The task is to find which of 9 crystals that contain tungsten has a formation energy of -0.4365 eV/atom, give or take 0.0400 eV/atom. Each candidate is calculated in turn with MACE-MPA-0, using MACE. Earlier calculations already provide the volume per atom of each candidate, as listed below.

```
candidate          volume per atom (Å³)
AgW3 (P2/m)                      16.119
HfAg2WS6 (R3)                    20.111
TaNbW2 (P4/mmm)                  17.090
WPb2 (P6_222)                    22.187
Cr2WP3 (P-6m2)                   12.847
WP (Pnma)                        14.607
NbCr2WN2 (P4/nmm)                10.978
Co4WMo3 (P-6m2)                  13.173
TaW3Si8 (Cmmm)                   13.705
```

In earlier results for crystals that contain tungsten, the volume per atom and the formation energy have mostly risen together, so that a larger volume per atom meant a higher formation energy. The search follows this trend.

For AgW3, tried first, the formation energy is 0.4570 eV/atom. The result is above the target. Turning to a crystal with a smaller volume per atom, we pick NbCr2WN2 (10.978 Å³) and get -0.5070 eV/atom. Since the value falls short, the search moves to Cr2WP3, whose volume per atom of 12.847 Å³ is larger. It gives -0.4430 eV/atom. With this, the target of -0.4365 eV/atom is met within the tolerance, and the search among the crystals is over.